Among 12 crystals that contain arsenic, one with a density of 5.255 g/cm³, within 0.100 g/cm³, is sought. The density is obtained with r2SCAN in VASP, one candidate per run. The following table gives the known mean atomic mass of each candidate.

```
candidate     structure  mean atomic mass (u)
Hf2As2S           P-3m1                107.78
GaB2SbAs2         I-4m2                 60.49
GaAl3As4           Amm2                 56.29
CoPdSbAs           Pmm2                 90.51
B7As2N5           I-4m2                 21.11
In8AsP7              R3                 75.64
Cs2Al2As2O7        Imm2                 44.74
Al6Sb3As2P         Pmm2                 59.00
ZnGeAsP      I2_12_12_1                 60.98
Al4SbAsP2           R3m                 45.82
Ga6AsP5            C222                 54.01
AlInSbAs          P-4m2                 84.62
```

Among crystals that contain arsenic, a higher mean atomic mass has mostly gone with a higher density in earlier results. The choice of candidates follows this trend. The search starts with GaAl3As4, which gives 4.092 g/cm³. Below target. Next is In8AsP7, chosen for its higher mean atomic mass (75.64 u), with the result 5.263 g/cm³. The value falls inside the tolerance. This is the crystal the search was for.